**Selecting from crystals that contain zirconium on the basis of formation energy**

To find which of 13 crystals that contain zirconium reaches a formation energy of −1.816 eV/atom within 0.100 eV/atom, calculations with PBEsol in VASP are made candidate by candidate.

Values of the volume per atom for all candidates are available from earlier calculations and appear below.

| candidate | structure | volume per atom (Å³) |
|---|---|---|
| Zr2TaC | P6_3/mmc | 16.826 |
| Zr6HfMoO16 | I222 | 13.960 |
| ZrHfRe2W2 | Imm2 | 17.504 |
| Li2ZrWO6 | P4/m | 11.616 |
| ZrHf2TaSi4 | Pmmm | 16.746 |
| Zr3Hf2O10 | I4/mmm | 10.721 |
| Zr3HfN4 | P-3m1 | 11.684 |
| ZrAsP | Pmc2_1 | 17.476 |
| Zr2HfS6 | I4/mmm | 19.607 |
| ZrHfV2Si4 | Pmmm | 14.857 |
| Zr3Hf3AlGe | R-3 | 19.915 |
| ZrCrAgS4 | P2_1/m | 18.880 |
| CsRb2KZr2F12 | P3m1 | 17.459 |

Since earlier results for crystals that contain zirconium show a larger volume per atom mostly going with a higher formation energy, the candidates are chosen accordingly.

1. For Zr2TaC, the first candidate, the result is −0.320 eV/atom.
2. Too high a result calls for a smaller volume per atom, and Zr6HfMoO16, with 13.960 Å³, gives −3.284 eV/atom.
3. On a straight line through the two latest results, the target lies near a volume per atom of 15.379 Å³. Among the remaining candidates, ZrHfV2Si4 (14.857 Å³) is closest and yields −0.413 eV/atom.

The search ends here without a suitable crystal. Its guiding rule, applied to the results obtained so far, points to a volume per atom between 13.960 Å³ and 14.857 Å³, yet no remaining candidate lies in this interval. Closest was ZrHfV2Si4, with −0.413 eV/atom.